Task: among 9 crystals of space group P31m that contain selenium, find one with a Young's modulus of 74 GPa, within 1 GPa. Each candidate is calculated in turn with MACE-MPA-0 in MACE. Each candidate has a known formation energy from earlier calculations. See the table.

| candidate | formation energy (eV/atom) |
|---|---|
| Zn6Cd6Te2SeS9 | -0.6466 |
| Mg3Cd3SeS5 | -1.0157 |
| Zn6Te5Se | -0.5278 |
| Mg3Hg3SeS5 | -0.7717 |
| Mg3Cd3Se5S | -0.9594 |
| NaLi2Ga3Se3S3 | -0.7821 |
| Zn2Be3CdTe3Se3 | -0.5549 |
| Mg3Zn2CdSe6 | -0.9739 |
| Zn6Cd6TeSe2S9 | -0.6697 |

We choose by formation energy. For crystals of space group P31m that contain selenium, a higher formation energy has mostly gone with a higher Young's modulus.

We begin with Zn6Cd6TeSe2S9 and get 53 GPa. The result is below the target. We pick a crystal with a higher formation energy. This is Zn2Be3CdTe3Se3, at -0.5549 eV/atom. It gives 73 GPa. This crystal fits. The search stops here.